## Finding the biaxial strain in the (0001) plane at which GeC5 (P3m1) reaches a target density

This section determines which biaxial strain in the (0001) plane brings the density of GeC5 (P3m1) to 4.76 g/cm³ within 0.02 g/cm³, using LDA in CP2K 2026.2. Calculations are available only at -1.2, 0, +1.2 and +2.4 %.

The first run, at 0 %, gives 4.96 g/cm³. It is known that stretching a crystal usually lowers its density. Given a result that is too high, the search continued with +1.2 %, which gave 4.86 g/cm³.

A straight line through the previous two results crosses the target at about +2.4 %. Taking the nearest available setting, +2.4 %, yields 4.76 g/cm³. The result is close enough to 4.76 g/cm³ to lie within the tolerance, so the search stops here.